### Screening sheets that contain tin for a target band gap

Calculations with AM05 in SIESTA were run on one candidate at a time to find which of 10 sheets that contain tin had a band gap of 0.69 eV, within 0.05 eV. For each candidate, mean nearest-neighbour distance was available from earlier calculations and is shown here.

| candidate | mean nearest-neighbour distance (Å) |
|---|---|
| Sn2SeS | 2.661 |
| SnPbSeS | 2.706 |
| HfMoSnS6 | 2.457 |
| Zr2HfSnTe8 | 2.889 |
| CdSnSeS | 2.588 |
| ZrSnSe4 | 2.708 |
| ZrSnO4 | 2.112 |
| HfSn2S6 | 2.570 |
| HfSnTe2Se2 | 2.740 |
| TaSnSe4 | 2.619 |

Earlier results for sheets that contain tin showed that those with a larger mean nearest-neighbour distance mostly had a smaller band gap. This guided the choice of candidates.

The first candidate was ZrSnSe4, with a band gap of 0.00 eV. The value was too low. The search moved to a smaller mean nearest-neighbour distance with HfSn2S6 (2.570 Å), which gave 0.84 eV. The last two results, joined by a straight line, suggested a mean nearest-neighbour distance of about 2.595 Å. The next run was therefore for CdSnSeS, at 2.588 Å, and gave 0.72 eV. Its result lay close enough to the target of 0.69 eV, so this was the crystal that was looked for.